Matching a target density in SrSnO3 (Imma) by varying the biaxial strain in the (001) plane

The task is set for SrSnO3 (Imma). At which biaxial strain in the (001) plane does its density come to 6.24 g/cm³, within 0.01 g/cm³? Calculations with PBE+D3(BJ) in CP2K are used to answer this. No settings other than -1.5, -0.75, 0, +0.75 and +1.5 % can be used for the runs.

First, 0 % is tried. It gives 6.11 g/cm³.

-1.5 % is chosen next. The reason is that the current value is too low and stretching a crystal usually lowers its density. The run at -1.5 % gives 6.24 g/cm³.

This meets the target: 6.24 g/cm³ at -1.5 %. The total is two runs.